To find which of 10 crystals that contain platinum has an elastic constant C33 of 233 GPa within 10 GPa, I calculated the elastic constant C33 for one candidate at a time with MACE-MPA-0 in MACE.

The volume per atom of every candidate is available from previous calculations, listed below.

| candidate | structure | volume per atom (Å³) |
|---|---|---|
| Cu2AgPt | P4mm | 14.4 |
| CoPt3Si4 | I4mm | 13.7 |
| V6PdPt | P4/mmm | 13.8 |
| Co3Ni3CuPt | P-4m2 | 11.7 |
| CdAu2Pt2Ge | P-6m2 | 17.6 |
| NbPt3 | P6_3/mmc | 15.9 |
| Y2Pt2SbAs | R3m | 23.0 |
| Co3PtRh | R3m | 12.9 |
| Pt2NCl | P-4m2 | 16.0 |
| Al2CoPt3 | P4mm | 14.0 |

Looking at earlier results for crystals that contain platinum, the ones with a larger volume per atom mostly show a lower elastic constant C33, so the volume per atom serves as a guide in the choice.

1. For CdAu2Pt2Ge, the first one tried, the elastic constant C33 is 193 GPa.
2. That is too low, so the next candidate should have a smaller volume per atom: Pt2NCl, with 16.0 Å³. It gives 233 GPa.

So this crystal is the one, found after two runs.